The pressure that gives Li2AuSn (F-43m) a chosen volume per atom

The question here is at which pressure the volume per atom of Li2AuSn (F-43m) reaches 16.034 Å³, within 0.070 Å³. It is answered with PET-OMat-S calculations in UPET 0.3.1. For this question the available runs cover 0, 1.5, 3, 4.5 and 6 GPa only.

A first calculation at 0 GPa returns 17.445 Å³. The value so far is too high, and since pressure lowers the volume per atom, the next setting to try is 1.5 GPa, which gives 17.023 Å³. Taking a straight line through the previous two runs, the target falls at about 5.0 GPa, and the closest setting that can be used, 4.5 GPa, produces 16.325 Å³. By a linear estimate from the last two runs, the target should lie near 5.8 GPa. Using the closest available setting, 6 GPa, gives 16.027 Å³. At 6 GPa the calculation gives 16.027 Å³, which is close enough to 16.034 Å³. In all, four runs were needed.